Which thickness of a film with (110) faces gives InSb (zinc blende) the mean nearest-neighbour distance we want?

I want the mean nearest-neighbour distance of InSb (zinc blende) to come to 2.8633 Å, within 0.0004 Å, and I search for the thickness of a film with (110) faces that achieves this with PET-OMat-S calculations in UPET 0.3.1. For this exercise, runs are possible at 6.9, 9.2, 11.5 and 13.8 Å only.

The first calculation is at 6.9 Å. It gives 2.8708 Å. Because the first setting was already the last one available in its direction, a value that is too high leaves me with one side to search. I pick 11.5 Å and obtain 2.8635 Å. Close enough: the search finishes here, after two runs in total.